### Determination of the biaxial strain in the (001) plane at which Zr3TiO8 (I-42m) attains a specified effective electron mass

The task is to find the biaxial strain in the (001) plane at which Zr3TiO8 (I-42m) has an effective electron mass of 3.46 mₑ, to within 0.01 mₑ. The answer is sought through HLE17 calculations in VASP 6.6.1. All structures used here had first been relaxed with HSE06. The settings open to calculation are restricted to -0.8, 0, +0.8 and +1.6 %.

At 0 %, the starting point, the result is 3.36 mₑ.

This is too low, and a single run cannot show which way to move, so a second run is made at -0.8 %. It gives 3.46 mₑ.

That result lies within the tolerance, and the search is complete.